Aim: find which of 9 crystals of space group Cm reaches a band gap of 2.608 eV, give or take 0.030 eV. Method TPSS, program VASP, one crystal at a time. The geometries come from an earlier relaxation with PBE.

The mean atomic mass is already known for every candidate:

| candidate | mean atomic mass (u) |
|---|---|
| AlGa2In2Sb5 | 100.49 |
| AlGa2In2As5 | 77.07 |
| AlIn4SbP4 | 73.19 |
| Si4Ge3Pb3 | 95.18 |
| AlIn4BiP4 | 81.91 |
| Zr4HfTaNbN7 | 65.38 |
| Ge2TeS | 76.23 |
| Al3InO6 | 29.18 |
| AlIn4AsP4 | 68.51 |

I go by a trend from earlier results for crystals of space group Cm: the ones with a higher mean atomic mass mostly have a smaller band gap.

I begin with AlIn4SbP4 and get 0.153 eV.

The result is too low. Next is Al3InO6, with a mean atomic mass of 29.18 u, which is lower. It gives 2.600 eV.

This is the crystal I was looking for, and the search ends after two runs.